### Locating a crystal with a chosen mean nearest-neighbour distance among crystals of space group Pmm2

Aim of this experiment: find, among 11 crystals of space group Pmm2, one with a mean nearest-neighbour distance of 2.500 Å (tolerance 0.040 Å). Method: PBEsol in VASP, one candidate after the other.

Each candidate is listed below with its mean atomic mass, which is known in advance.

```
candidate   mean atomic mass (u)
ZrVMo2Si4                   55.8
Ni12Sn3Sb                   73.9
Nb3AlPtMo3                  98.6
ReMoO6                      47.3
Mg3SbAs                     53.9
Fe2Ni3Pt3                  109.1
TiMoN2                      43.0
InAg3                      109.6
LiTi2AlO6                   22.6
In4B4As3P5                  55.1
TiGeSnC                     62.8
```

Previous results for crystals of space group Pmm2 suggest a rule we can use here: a higher mean atomic mass mostly comes with a larger mean nearest-neighbour distance. We pick candidates accordingly.

We begin with ReMoO6. Result: 1.847 Å.

The result is below the target. We therefore choose a candidate with a higher mean atomic mass, namely Nb3AlPtMo3 (98.6 u), and obtain 2.579 Å.

Since we are above the target, we move to a lower mean atomic mass. Ni12Sn3Sb, at 73.9 u, gives 2.530 Å.

Hence this crystal is the one we set out to find, and the search ends.